## Biaxial strain in the (100) plane and the density of HfPtS4 (P2/m)

The question here is at which biaxial strain in the (100) plane the density of HfPtS4 (P2/m) comes within 0.01 g/cm³ of 6.75 g/cm³. I answered it with optB86b-vdW calculations in VASP 6.6.1. Calculations are possible at -1, 0, +1 and +2 % only, and at no other setting.

I started at 0 %, which gives 6.83 g/cm³. The current value is too high. From physics, stretching a crystal usually lowers its density. The next setting is therefore +1 %, and there the value is 6.75 g/cm³. This is within the tolerance, so I ended the search here.